**Matching a desired electron affinity across films that contain gallium**

The question here is which of 16 films that contain gallium has an electron affinity of 3.087 eV, within 0.060 eV, with the electron affinity calculated for one candidate at a time at the r2SCAN level in VASP. The structures had been optimised beforehand with PBEsol, a different method from that of the present calculations. Previous calculations have established the band gap for each candidate, and the table that follows gathers these results.

| candidate | crystal structure | film | band gap (eV) |
|---|---|---|---|
| NaGaTe2(101) | I4/mcm | 15.5 Å | 0.9 |
| GaInAs2(100) | – | 12 Å, As at the surface | 1.3 |
| Ba9GaIn2N9(0001) | – | 8 Å, In at the surface | 0.9 |
| AlGa2Sb3(010) | Imm2 | 19.5 Å | 0.7 |
| Ga3SbAs2(010) | Imm2 | 18.6 Å | 0.8 |
| GaAlSb2(11-20) | P3m1 | 8.7 Å | 1.2 |
| AgGaS2(110) | I-42d | 10.0 Å | 2.1 |
| AlGaInBiSb4(100) | I-4 | 6.4 Å | 0.8 |
| GaInSbAs(11-20) | P3m1 | 6.4 Å | 0.6 |
| AlGaInSb3(010) | Cm | 13.3 Å | 0.9 |
| Ga2PN(11-20) | P3m1 | 3.5 Å | 2.6 |
| Ga2AsP(11-20) | R3m | 7.8 Å | 1.3 |
| NbGaO4(001) | C2/m | 6.3 Å | 4.2 |
| Al3GaS6(010) | Cm | 5.4 Å | 2.2 |
| Ga2In3AsP4(010) | Imm2 | 6.1 Å | 0.3 |
| AlGa2In2P5(11-20) | R3m | 7.9 Å | 1.6 |

Among films that contain gallium, earlier results indicate that a larger band gap mostly goes together with a smaller electron affinity, which served as a guide in selecting the next candidate.

1. Beginning with AlGaInSb3(010), one obtains an electron affinity of 3.951 eV.
2. As the result exceeds the target, the search turns to a crystal with a larger band gap, namely Al3GaS6(010) (2.2 eV), and obtains 3.986 eV.
3. Contrary to the guiding rule, the result for Al3GaS6(010) lies further from the target, so factors other than the band gap also play a part. Because the last value is too high, NbGaO4(001) is chosen next for its larger band gap of 4.2 eV, yielding 2.970 eV.
4. Since the target is undershot, the next candidate is Ga2PN(11-20), whose band gap is smaller at 2.6 eV, and it returns 3.106 eV.

This crystal is therefore the one that was sought, and the search ended there.